To find which of 11 crystals of space group F-43m reaches a mean nearest-neighbour distance of 2.2194 Å within 0.0300 Å, we ran PBEsol calculations in VASP 6.6.1, one candidate at a time.

Each candidate's mean atomic mass was available before the search:

\begin{tabular}{lr}
\hline
candidate & mean atomic mass (u) \\
\hline
Li2AlRh & 35.9 \\
BaSrZrRuO6 & 51.3 \\
Co5C8 & 30.1 \\
AlGaOs4O8 & 70.4 \\
NiAu2Sn & 142.8 \\
Fe2PtSn & 106.4 \\
BaSrZrSnO6 & 53.1 \\
MgZnAl4O8 & 23.3 \\
BaNaZrNbO6 & 44.0 \\
TiAlAgPd & 72.3 \\
KSrHfBiO6 & 61.0 \\
\hline
\end{tabular}

For crystals of space group F-43m, earlier results indicated that the mean nearest-neighbour distance is mostly larger where the mean atomic mass is higher. The choice was guided by this.

A first calculation for Co5C8 gave 1.7793 Å.

Too low. The next candidate, TiAlAgPd, had a higher mean atomic mass of 72.3 u and came out at 2.7084 Å.

The last two results, on a straight line, pointed to a mean atomic mass of about 50.1 u. Among those left, BaSrZrRuO6 (51.3 u) was nearest. Its result was 2.1634 Å.

Following a straight line through the last two points, we aimed for a mean atomic mass of about 53.5 u. The nearest remaining crystal, BaSrZrSnO6 at 53.1 u, gave 2.2312 Å.

The result was within the tolerance, and the search ended with this crystal.